# Finding the strain along [010] under uniaxial stress that gives ZrCr4Mo3N8 (Cm) a chosen density

This part searches for a value of the strain along [010] under uniaxial stress that brings the density of ZrCr4Mo3N8 (Cm) to 8.035 g/cm³. Results within 0.008 g/cm³ count as a match. The method is PBEsol, and the program is the unnamed code. The set of possible settings is -3.6, -2.4, -1.2 and 0 %, and no others can be run.

At -3.6 %, the first run gives 8.081 g/cm³. So far the result is too high. Since stretching a crystal usually lowers its density, the next setting should be -2.4 %. The run with -2.4 % gives 8.030 g/cm³. This is within the tolerance. The search is complete.